### Finding the pressure that gives TiSi2O6 (C222) the wanted band gap

We look for the pressure at which TiSi2O6 (C222) has a band gap of 4.42 eV, within 0.01 eV, and run PW91 calculations in Quantum ESPRESSO to find it. The crystal structures used here are relaxed beforehand with PBEsol. We can run the calculations only at 0, 2, 4 and 6 GPa.

Our first run uses 0 GPa and returns 4.25 eV. Our first run sits at an extreme setting, and its value comes out too low. Only settings on one side remain, so we try 4 GPa next, which gives 4.43 eV. That is within the tolerance, so no further runs are needed. To hit 4.42 eV exactly, interpolation between the runs points to about 3.78 GPa.